The search covered 8 crystals of space group Cm that contain nitrogen, and the aim was a band gap of 1.5 eV, within 0.1 eV. The band gap was obtained for each candidate in turn with rVV10 in VASP.

The formation energy of each candidate was known from earlier calculations and is listed in the following table.

| candidate | formation energy (eV/atom) |
|---|---|
| AlInSbN | -0.194 |
| AlB2PN2 | -0.595 |
| AlB2SbN2 | -0.164 |
| Al2B4AsN5 | -0.786 |
| AlB2AsN2 | -0.442 |
| AlGa2BN4 | -0.403 |
| GaInSbN | 0.059 |
| AsPN2F4 | -1.327 |

Previous results had indicated that, among crystals of space group Cm that contain nitrogen, a higher formation energy usually meant a smaller band gap, and candidates were chosen with this in view. The first crystal calculated was GaInSbN. Its band gap came out at 0.0 eV. Since the result was too low, the search moved to AlB2AsN2, a crystal with a lower formation energy of -0.442 eV/atom. Its value was 1.1 eV. A straight line through the last two results put the target at a formation energy of about -0.624 eV/atom. Of the candidates left, AlB2PN2 came nearest, at -0.595 eV/atom, and it gave 1.4 eV. The crystal examined last was accordingly the one being looked for.